Among 8 crystals with the rock-salt structure that contain antimony, the one with a Fermi velocity of 14.344 ×10⁵ m/s, within 0.400 ×10⁵ m/s, was sought by calculating one candidate after another with PBEsol in GPAW. The table below lists the volume per atom of each candidate, as known from earlier calculations.

```
candidate,volume per atom (Å³)
CeSb,30.56
LaSb,33.52
AlSb,23.03
SiSb,21.71
GaSb,23.11
ScSb,24.35
GeSb,23.45
BiSb,31.08
```

Since earlier results for crystals with the rock-salt structure that contain antimony mostly pair a larger volume per atom with a lower Fermi velocity, candidates were chosen with this in mind. Starting with ScSb, the calculation yields 6.852 ×10⁵ m/s. Since the result lies below the target, the next candidate has a smaller volume per atom. It is SiSb, at 21.71 Å³, and it gives 14.285 ×10⁵ m/s. This crystal meets the target within the tolerance and ends the search.